# Searching crystals with the rock-salt structure for a given entropy at 298 K

Which of 11 crystals with the rock-salt structure has an entropy at 298 K of 33 J/(K·mol of atoms), within 1 J/(K·mol of atoms)? I calculate the entropy at 298 K with LDA in VASP 6.6.1, one candidate at a time. The following table gives the known mean atomic mass of every candidate.

| candidate | mean atomic mass (u) |
|---|---|
| SrS | 60 |
| SnSe | 99 |
| SrTe | 108 |
| TiN | 31 |
| AlN | 20 |
| CaTe | 84 |
| ScP | 38 |
| AgCl | 72 |
| SrSe | 83 |
| LiI | 67 |
| CaSe | 60 |

I choose the candidates using a trend from earlier results: among crystals with the rock-salt structure, the entropy at 298 K is mostly higher where the mean atomic mass is higher.

I begin the search with SrTe and obtain 45 J/(K·mol of atoms). This is too high, so I take a crystal with a lower mean atomic mass next: SrSe, whose mean atomic mass is 83 u. It gives 40 J/(K·mol of atoms). The last two results, joined by a straight line, point to a mean atomic mass of about 48 u. I pick ScP, the nearest remaining candidate with 38 u, which gives 22 J/(K·mol of atoms). A straight line through the last two results puts the target at a mean atomic mass of about 66 u. Of the candidates left, LiI comes nearest (67 u), and it gives 40 J/(K·mol of atoms). Too high. The next candidate should have a lower mean atomic mass, so I pick SrS (60 u), which gives 33 J/(K·mol of atoms). That fits 33 J/(K·mol of atoms) within the tolerance, and the search ends after five runs.